Search for a wanted density among crystals of two elements

The goal is a density of 7.990 g/cm³, within 0.300 g/cm³, and the candidates are 13 crystals of two elements. Calculations with PET-MAD-S 1.6 in UPET 0.3.1 are done for one candidate at a time.

The table below lists the mean atomic mass of each candidate, which is already known.

```json
[
  {"candidate": "CdF2 (P3_121)", "mean atomic mass (u)": 50},
  {"candidate": "Al2Pt (P4/mmm)", "mean atomic mass (u)": 83},
  {"candidate": "NbGe2 (P6_222)", "mean atomic mass (u)": 79},
  {"candidate": "Au2O3 (Fdd2)", "mean atomic mass (u)": 88},
  {"candidate": "Ru11Mo (R32)", "mean atomic mass (u)": 101},
  {"candidate": "LaAs2 (P2_1/c)", "mean atomic mass (u)": 96},
  {"candidate": "MgTe2 (R-3m)", "mean atomic mass (u)": 93},
  {"candidate": "MgAg (CsCl type)", "mean atomic mass (u)": 66},
  {"candidate": "Pd3Mo (I4/mmm)", "mean atomic mass (u)": 104},
  {"candidate": "InAg (Pm)", "mean atomic mass (u)": 111},
  {"candidate": "PdSn (Pnma)", "mean atomic mass (u)": 113},
  {"candidate": "LaN2 (fluorite)", "mean atomic mass (u)": 56},
  {"candidate": "Li2Mg (Cmcm)", "mean atomic mass (u)": 13}
]
```

Earlier results for crystals of two elements show that those with a higher mean atomic mass mostly have a higher density. This guides the choice of candidates. The first candidate is Au2O3, and its density comes out at 11.100 g/cm³. That is too high. A candidate with a lower mean atomic mass is needed, so LaN2 (56 u) comes next and gives 5.803 g/cm³. A linear estimate from the last two results places the target near a mean atomic mass of 69 u. The closest remaining candidate is MgAg (66 u), which gives 6.106 g/cm³. The result is below the target. We therefore move to a crystal with a higher mean atomic mass, namely Al2Pt (83 u), which gives 7.890 g/cm³. With this result, the search for a crystal near 7.990 g/cm³ is complete.